# Formation energy of Al4GaSb5 (Imm2) as a function of share of Al replaced by In

At which share of Al replaced by In does the formation energy of Al4GaSb5 (Imm2) reach -0.057 eV/atom, within 0.002 eV/atom? We answer this with calculations using PBE+D4 in CP2K. For this question, the set of allowed settings is fixed: 0, 25, 50, 75 and 100 %.

The first run, at 75 %, gives -0.065 eV/atom. The result is too low, and one point does not give a direction. A second run at 50 % gives -0.076 eV/atom. A linear estimate from the last two runs puts the target near 93 %. We use the closest available setting, 100 %. It gives -0.056 eV/atom. The result meets the target of -0.057 eV/atom within the tolerance. The search stops here.